**Tuning the uniaxial stress of GaInO3 (Cm) by strain along [010] under uniaxial stress**

Aim: find the strain along [010] under uniaxial stress at which GaInO3 (Cm) has a uniaxial stress of −7.25 GPa, within 0.60 GPa. The runs use PBEsol in VASP 6.6.1. We can run at -3, -1.5, +1.5 and +3 % and at no other settings.

A first calculation at −1.5 % comes out at −3.37 GPa.

Because more stretching needs more tensile stress, and the current value is too high, −3 % is the setting to try next. It gives −7.01 GPa.

That is near enough to −7.25 GPa. Search finished after two runs.